Using HSE03 in VASP, candidates from 13 crystals that contain tellurium are calculated one after the other until one has a minimum direct gap within 0.03 eV of 0.36 eV. For the structures, a prior rev-vdW-DF2 relaxation was used. Already available for every candidate is the mean atomic mass, listed here.

```
candidate	structure	mean atomic mass (u)
GeSb2Te4	R3m	118.08
Sc2Ge2Te5	P-3m1	97.02
WMo3Te5Se3	P3m1	112.22
Ge3TeSeS	P3m1	76.09
GeSnSb2Te5	R3m	119.21
ZnPTe3	R-3	95.83
GeSb2Te2Se2	R3m	104.18
GeSb2Te3Se	R3m	111.13
GeBi2Te4	R-3m	143.00
CdPTe3	R-3	105.24
GaInTe2	P3m1	109.94
GeSnBi2Te5	R3m	138.59
GeBi2Te2Se2	R3m	129.10
```

For crystals that contain tellurium, past results show a higher mean atomic mass usually together with a smaller minimum direct gap. Candidates are picked accordingly. A first calculation on GeSb2Te2Se2 returns 0.57 eV. Above target, so the next pick is GeSb2Te4, whose mean atomic mass, 118.08 u, is higher. Result: 0.36 eV. Close enough to 0.36 eV. This crystal is the one, found after two runs.